Locating the biaxial strain in the (0001) plane that gives K6ZnTe4 (P6_3mc) a chosen density

Calculations with PET-MAD-S 1.6, run in UPET, are used to find the biaxial strain in the (0001) plane at which K6ZnTe4 (P6_3mc) has a density of 3.17 g/cm³ to within 0.01 g/cm³. Only the following settings can be calculated: -2, -1, 0, +1 and +2 %.

First run: 3.15 g/cm³ at 0 %. With the result too low and given that stretching a crystal usually lowers its density, the search moves to -2 %: 3.20 g/cm³. The straight line through the two most recent runs meets the target at about -0.8 %. At -1 %, the nearest setting, the result is 3.17 g/cm³. That is close enough to 3.17 g/cm³, and the search finishes here.

For reference, the runs are tabulated here in the sequence in which they were made.

| strain (%) | density (g/cm³) |
|---|---|
| 0 | 3.15 |
| -2 | 3.20 |
| -1 | 3.17 |